At which share of Li replaced by Cu does the maximum gap near the Fermi level of LiNbO3 (R3c) reach 2.95 eV, within 0.02 eV? Runs with HSEsol in the unnamed plane-wave code answer this. The available settings are 0, 7.14, 12.5 and 25 %. No other setting can be run.

At 25 %, the first calculation gives 2.67 eV.

The opening run, at the extreme setting, gave a value below the target. That leaves settings on a single side, and 12.5 % came next, with a result of 2.94 eV. The target is met at 12.5 %, with 2.94 eV. That took two runs.